For In4Se3S (Cm), the aim is to find the biaxial strain in the (100) plane at which the volume per atom comes to 28.011 Å³, within 0.100 Å³, using PET-MAD-S 1.6+D3(BJ) calculations in UPET. Only the settings -3, -1.5, 0, +1.5 and +3 % were available for the runs.

First, 0 % is tried, giving 28.513 Å³. It is known that stretching a crystal usually gives it more volume. With the present value too high, the next run therefore uses -3 %, which yields 27.335 Å³. A straight line through the last two runs reaches the target at about -1.3 %. The nearest available setting is -1.5 %, and it gives 27.956 Å³. With this value inside the tolerance, the search is complete after three runs.